For Zr2Hf2NbN5 (R3m), the biaxial strain in the (0001) plane is sought at which the density comes to 10.14 g/cm³ (within 0.03 g/cm³). The runs use PBE in the unnamed plane-wave code. Runs are possible only at the following settings: -4.5, -3, -1.5 and 0 %.

A first run at 0 % yields 9.96 g/cm³.

-1.5 % is chosen next, because the value is too low and stretching a crystal usually lowers its density. It gives 10.13 g/cm³. This lies within the tolerance of the target, so no further run is needed. Total: two runs.